Among 11 crystals that contain indium, the search looks for one whose effective electron mass comes to 0.32 mₑ, give or take 0.02 mₑ, calculating candidates one by one with r2SCAN in VASP 6.6.1. For every candidate, the band gap is known from previous calculations, as the following table shows.

<table>
<tr><th>candidate</th><th>band gap (eV)</th></tr>
<tr><td>ScInO3 (R3c)</td><td>3.471</td></tr>
<tr><td>KHf2InO6 (P4/mmm)</td><td>0.484</td></tr>
<tr><td>In2CdSe2S2 (C2)</td><td>1.659</td></tr>
<tr><td>ScInN2 (P-4m2)</td><td>1.621</td></tr>
<tr><td>AlIn3Sb2P2 (C2)</td><td>0.369</td></tr>
<tr><td>Sc3Al2InN6 (Pmm2)</td><td>1.419</td></tr>
<tr><td>GaInAg2O4 (P-3m1)</td><td>0.821</td></tr>
<tr><td>In3As2P (Imm2)</td><td>0.370</td></tr>
<tr><td>GdInO3 (P-3m1)</td><td>1.852</td></tr>
<tr><td>Ga4InAs5 (I-4)</td><td>0.723</td></tr>
<tr><td>Sc2AlIn2N5 (R-3m)</td><td>1.827</td></tr>
</table>

Past results for crystals that contain indium suggest that a larger band gap mostly comes with a larger effective electron mass. The search leans on that tendency when picking candidates.

The calculation begins with In3As2P and returns 0.03 mₑ.

Since the value is below the target, the search moves to a crystal with a larger band gap, namely GdInO3 (1.852 eV), which gives 0.31 mₑ.

The result sits close enough to the target to settle the matter, and the search ends with this crystal after two runs.